Target band gap: a search among crystals that contain hafnium

Which of the 12 crystals that contain hafnium has a band gap of 4.069 eV, to within 0.200 eV? The band gap is calculated for one candidate at a time with SCAN in VASP. Structural relaxation was carried out separately, using PBEsol, before the properties were calculated. The table below gives the known mean atomic mass of every candidate.

```
candidate               mean atomic mass (u)
Ca2Hf2SiCl5 (Immm)                     64.25
Ba4ZrHfPb2O12 (I4/mmm)                 71.27
Hf3CN2 (Immm)                          95.92
HfSi (Cmcm)                           103.29
HfGe3O8 (Pm)                           43.70
BaCaHf2O6 (Amm2)                       63.04
HfSnO4 (Cmmm)                          60.20
HfSiGe2 (P-4m2)                        87.96
HfSiGeO6 (P2)                          41.69
Sr2HfO4 (I4/mmm)                       59.68
ZrHf3O8 (Amm2)                         62.89
HfTi2O6 (C2)                           41.14
```

The search draws on a trend seen in earlier results for crystals that contain hafnium, where a higher mean atomic mass mostly comes with a smaller band gap. The first candidate is Hf3CN2, with a calculated band gap of 0.000 eV. The result lies below the target. We therefore move to a lower mean atomic mass and try Sr2HfO4 (59.68 u), which gives 4.192 eV. The result for Sr2HfO4, 4.192 eV, lies close enough to 4.069 eV, and the search ends after two runs.